Which of 11 films that contain tantalum has a density of states near the Fermi level of 0.33 states/eV per atom, within 0.03 states/eV per atom? The density of states near the Fermi level is calculated with PBEsol in GPAW 26.7.0 for one candidate at a time.

For each candidate the mean nearest-neighbour distance is already known from earlier work of this kind and appears in the table that follows.

```
candidate,crystal structure,film,mean nearest-neighbour distance (Å)
TaNbSi4(0001),–,"9 Å, Ta at the surface",2.58
TiTa2Si6(001),C222,19.7 Å,2.56
TaWN2(11-20),P-6m2,8.7 Å,2.11
Ta3Co2Mo(110),Fmm2,4.2 Å,2.47
TaMo(100),Cmmm,11.2 Å,2.68
TaC(110),–,"9 Å, Ta at the surface",2.16
TiTa2(0001),P-3m1,8.5 Å,2.66
TaW2Mo2(100),C2/m,6.5 Å,2.62
Ta2NbP3(10-10),P-62m,14.8 Å,2.49
TiTaAl4(010),Amm2,5.8 Å,2.74
Ta3Si2Ge4(001),C2,6.7 Å,2.62
```

Earlier results for films that contain tantalum show that those with a larger mean nearest-neighbour distance mostly have a higher density of states near the Fermi level. This relation guides the choice among the candidates.

The search starts with TiTaAl4(010), which gives 0.62 states/eV per atom. This is too high, so a crystal with a smaller mean nearest-neighbour distance comes next: TaW2Mo2(100), with a mean nearest-neighbour distance of 2.62 Å. It gives 0.97 states/eV per atom. Against the rule of thumb, TaW2Mo2(100) moved the value away from the target. The mean nearest-neighbour distance alone does not decide the result, and the search continues. Since the value is too high, TaC(110) is chosen next for its smaller mean nearest-neighbour distance of 2.16 Å. It yields 0.37 states/eV per atom. A linear estimate from the last two results places the target near a mean nearest-neighbour distance of 2.13 Å. The closest remaining candidate is TaWN2(11-20), at 2.11 Å, which yields 0.34 states/eV per atom. With this result the search is complete after four runs, and this crystal is the one sought.